At what biaxial strain in the (001) plane does MgZnBi4O12 (Pm) reach an in-plane stress of 1.8 GPa, to within 0.3 GPa? Calculations with PET-OMat-S+D3(BJ) in UPET 0.3.1 can settle this. For this one, runs can be done at -1.6, -0.8, +0.8 and +1.6 % and nowhere in between.

Starting at +1.6 %, the run gives 3.0 GPa. The value so far is too high. Since more stretching needs more tensile stress, the next setting to try is +0.8 %, and that gives 1.6 GPa. That meets the target within the tolerance, and the search ends here.